## SnO2 (Pbcn): finding the thickness of a film with (001) faces that gives the wanted mean nearest-neighbour distance

Here we look for a thickness of a film with (001) faces that brings the mean nearest-neighbour distance of SnO2 (Pbcn) to 2.0064 Å. The tolerance is 0.0010 Å. The runs use PBEsol in VASP. Pick from 5.3, 7.9, 10.5 and 13.1 Å. Those are the only settings we can run.

First run: at 10.5 Å, we get 2.0250 Å. Too high. We do not yet know which way the setting should move. A second run at 13.1 Å gives 2.0292 Å. We moved away from the target, so we go the other way. At 5.3 Å we get 2.0067 Å. That falls within the tolerance. We are done after three runs.

The following table sums up the runs. Rows follow the order in which they were made.

```
thickness (Å)  mean nearest-neighbour distance (Å)
10.5                                        2.0250
13.1                                        2.0292
5.3                                         2.0067
```